We determine the pressure at which the mean nearest-neighbour distance of SnPbO3 (cubic perovskite) reaches 2.1939 Å, within 0.0020 Å, using PET-OMat-S calculations in UPET. Calculations are available only at 0, 3, 6 and 9 GPa.

The calculation at 0 GPa, the starting point, gives 2.2346 Å.
It is known that pressure usually brings the atoms closer together. As the result was too high, the search moved to 6 GPa and obtained 2.2065 Å.
A straight line through the last two runs reaches the target at about 8.7 GPa. The nearest available setting, 9 GPa, gives 2.1943 Å.
With this, the search for 2.1939 Å is complete after three runs.